This section shows how the biaxial strain in the (0001) plane needed for an in-plane stress of 2.1 GPa in Cu3BiS3 (R-3) can be found by calculation. We accept a deviation of 0.2 GPa and use PBEsol in GPAW 26.7.0. In the present case, a calculation can be run at -1.6, -0.8, +0.8 and +1.6 % only.

At +0.8 %, the calculated value is 1.0 GPa.

The current value is too low. From physics we expect the following: more stretching needs more tensile stress. Following this, we continue with +1.6 % and obtain 2.0 GPa.

This lies within the tolerance, and we stop the search at this point.